### Picking one of the crystals that contain molybdenum by its mean nearest-neighbour distance

The task is to find which of 14 crystals that contain molybdenum reaches a mean nearest-neighbour distance of 2.79 Å ±0.03 Å. Candidates are run one by one with PBEsol in VASP.

Each candidate's mean atomic mass is known in advance:

```
candidate    structure  mean atomic mass (u)
MoPbSO2         P4/mmm                 73.44
ReWMoO9           P3m1                 50.83
W2MoS3O6          Cmmm                 54.65
VW2MoO10            Cm                 48.18
MoSi2           P6_222                 50.71
Nb2Mo3N5         P-6m2                 54.37
RuMoGe2           P2_1                 85.57
NbMo3             R-3m                 95.19
AgPtMo6           Pm-3                109.83
ZrTiMoC          P-6m2                 61.76
TiMoN            I-4m2                 52.61
HfMo2      cubic Laves                123.46
FeMoSn        P6_3/mmc                 90.17
HfMoN2F2         P-4m2                 56.74
```

The choice uses a trend from earlier results for crystals that contain molybdenum: where the mean atomic mass is higher, the mean nearest-neighbour distance is mostly larger too. First up: HfMoN2F2, giving 2.14 Å. Fell short. Next, NbMo3, whose mean atomic mass is higher at 95.19 u, gives 2.74 Å. As the value fell short of the target, AgPtMo6, whose mean atomic mass is higher at 109.83 u, was calculated next and gave 2.55 Å. The result of AgPtMo6 moved away from the target, so the mean atomic mass is only part of the picture. As the value fell short of the target, HfMo2, whose mean atomic mass is higher at 123.46 u, was calculated next and gave 2.80 Å. It matches 2.79 Å, which ends the search after four runs.